# Screening crystals that contain lead by minimum direct gap

The question is which of 9 crystals that contain lead has a minimum direct gap of 1.939 eV, within 0.090 eV. The minimum direct gap is calculated with G0W0@PBE in VASP, one candidate at a time. Atomic positions and cells were taken from a prior relaxation with LDA.

Already known for all of them, the mean atomic mass is shown in the following table.

```
candidate,structure,mean atomic mass (u)
BaZr2PbO6,Cmmm,62.30
BaTi2PbO6,Fm-3m,53.63
ScTaPb2O6,P4/mmm,73.63
Sr2HfPbO6,Amm2,65.69
PbTe,zinc blende,167.40
BaZr2PbO6,P4/mmm,62.30
CsPbIBr2,P4/mmm,125.36
ZrTiPb2O6,R3m,64.95
ZrTiPb2O6,Amm2,64.95
```

Among crystals that contain lead, a higher mean atomic mass has generally gone together with a smaller minimum direct gap in earlier results, which helps to decide which candidate to try.

The search opens with Sr2HfPbO6, for which the result is 2.275 eV. The value is too high, which points to a higher mean atomic mass. The next choice, ScTaPb2O6 at 73.63 u, yields 2.874 eV. For ScTaPb2O6 the result departed from the target against expectation, showing that the mean atomic mass is only part of the picture. The search carries on from here. As the result is too high, the search moves to a higher mean atomic mass and takes CsPbIBr2 (125.36 u), which comes out at 1.952 eV. With this the result falls inside the tolerance, which identifies the crystal that was looked for.